So we have 10 crystals of four elements to pick from. Target effective hole mass: 0.22 mₑ, tolerance 0.02 mₑ. Calculations are MS2 in GPAW 26.7.0, one crystal at a time. The geometries here were relaxed with PBE first. These calculations used them as they were. First, the band gap of each candidate. These come from earlier calculations.

```
candidate	band gap (eV)
AlGa2BAs4 (Pm)	0.8
ZrHfGe2O8 (I-4m2)	4.5
Mg3Zn2CdSe6 (P3m1)	1.6
AlGaAg2Te4 (I-4)	0.9
Mg3Zn2CdS6 (P3m1)	2.3
Al3Ga2SbP4 (Cm)	1.0
MgZnCdTe3 (P3m1)	1.2
AlGa5As3P3 (Pm)	1.5
AlGa6As5P2 (Cm)	1.2
AlIn2As2P (Cm)	0.9
```

We look at earlier results for crystals of four elements. Those with a larger band gap mostly show a larger effective hole mass. So we choose with that in mind.

We start with AlGa6As5P2. Its effective hole mass comes out at 0.17 mₑ. Below target. Next is Mg3Zn2CdSe6, whose band gap is larger, at 1.6 eV. We get 0.51 mₑ. Too high. So next we want a smaller band gap. That's AlGa5As3P3, at 1.5 eV. It gives 0.21 mₑ. This crystal fits. The search ends here.